# A search among crystals that contain rubidium for a wanted minimum direct gap

Among 11 crystals that contain rubidium, which one has a minimum direct gap of 4.687 eV, within 0.200 eV? To answer this, we calculate the minimum direct gap with HSE06@PBE in GPAW 26.7.0, one candidate after another. Before these calculations, all structures were relaxed with PBEsol. Below, the candidates appear with their known mean atomic mass.

| candidate | structure | mean atomic mass (u) |
|---|---|---|
| Rb3GaO3 | C2/m | 53.4 |
| RbN3 | P4/mmm | 31.9 |
| Rb2BaZnF6 | P4/mmm | 48.8 |
| RbLiS | P4/nmm | 41.5 |
| RbAgO | I4/mmm | 69.8 |
| RbMgF3 | cubic perovskite | 33.4 |
| Rb2CaZnF6 | P4/mmm | 39.0 |
| RbTlO | P4/nmm | 101.9 |
| Rb4ZrSe4 | P-43m | 83.2 |
| RbGaH4 | I-4m2 | 26.5 |
| Rb2GaInSe4 | I-42m | 83.9 |

Earlier results for crystals that contain rubidium show a pattern. Those with a higher mean atomic mass mostly have a smaller minimum direct gap. This guides the choice of candidates.

A first calculation, for Rb2CaZnF6, gives a minimum direct gap of 8.058 eV.

This is too high. The next candidate should have a higher mean atomic mass. We take Rb2GaInSe4, with a mean atomic mass of 83.9 u. It gives 2.857 eV.

A straight line through the last two results puts the target at a mean atomic mass of about 68.1 u. Of the remaining candidates, RbAgO comes nearest, at 69.8 u. It gives 3.023 eV.

The result lies below the target. We therefore turn to a crystal with a lower mean atomic mass: Rb2BaZnF6, at 48.8 u. Its value is 5.938 eV.

A linear estimate from the last two results points to a mean atomic mass near 57.8 u. The closest candidate left is Rb3GaO3, with 53.4 u. Its value is 4.257 eV.

The search ends here without a match. The results so far, together with the rule that guided the search, place the wanted crystal at a mean atomic mass between 48.8 u and 53.4 u. None of the untried candidates lies in that range. The closest result was that of Rb3GaO3, at 4.257 eV.